We want to find the pressure at which the density of Pb5Te4S (I4/mmm) comes to 8.87 g/cm³, to within 0.04 g/cm³, using PBEsol calculations in VASP. Only the settings 0, 1.5, 3 and 4.5 GPa are available for runs.

The search begins at 0 GPa, with a result of 8.19 g/cm³. Our current value was too low. Physics helps here: pressure raises the density. That fixes the side of the next setting, 3 GPa, and the run there gave 8.67 g/cm³. Taking a straight line through the last two runs, we expect the target near 4.2 GPa. The run at 4.5 GPa, the nearest setting available, gives 8.89 g/cm³. This lies close enough to the target value of 8.87 g/cm³, so no further runs are needed.